Sought: the biaxial strain in the (10-10) plane at which the volume per atom of Co3PdSi4 (R3) reaches 11.62 Å³, within 0.02 Å³. This is answered by calculations with PBEsol in VASP. No settings other than -2, -1, 0, +1 and +2 % are available for runs.

The first run is made at 0 %. Result: 11.36 Å³. The value so far is too low. Since stretching a crystal usually gives it more volume, +1 % was run next. It gave 11.49 Å³. The last two runs, joined by a straight line, point to about +2.0 %. At +2 %, the nearest available, 11.62 Å³ is obtained. With this, the target of 11.62 Å³ is matched within the tolerance. The search ends here.

A summary of every run is given below, in the order of execution.

| strain (%) | volume per atom (Å³) |
|---|---|
| 0 | 11.36 |
| 1 | 11.49 |
| 2 | 11.62 |